## Finding the biaxial strain in the (0001) plane that gives MoP (WC type) a chosen mean nearest-neighbour distance

At which biaxial strain in the (0001) plane does the mean nearest-neighbour distance of MoP (WC type) reach 2.4694 Å, within 0.0020 Å? We answer this with PET-OMat-S calculations in UPET. Our calculations admit no settings other than -1.2, 0, +1.2 and +2.4 %.

At +2.4 %, the starting point, the calculation yields 2.4812 Å. The value so far is too high. Since stretching a crystal usually moves its atoms apart, the next run moves to +1.2 %, which gives 2.4697 Å. Here the result reaches the target of 2.4694 Å within the tolerance, and the search ends.